SiO2 (P6_422): setting the band gap by strain along [1-100] under uniaxial stress

The aim is to find the strain along [1-100] under uniaxial stress at which the band gap of SiO2 (P6_422) reaches 6.339 eV, to within 0.005 eV. Calculations with r2SCAN in GPAW are used for this. Calculations are restricted to 0, +1.5, +3 and +4.5 %, with no values in between.

At 0 %, the first result is 6.350 eV. The search began at one end of the range, where the value came out too high. Moving to the only side left, +3 % gives 6.282 eV.

The results at 0 % and +3 % lie either side of the target, so +1.5 % comes next. It returns 6.327 eV. No setting meets the target. 0 % and +1.5 % are neighbours, and 6.339 eV lies between their results, but neither is within the tolerance. The closest is 0 %, at 6.350 eV. A straight line between the two reaches 6.339 eV at about +0.7 %.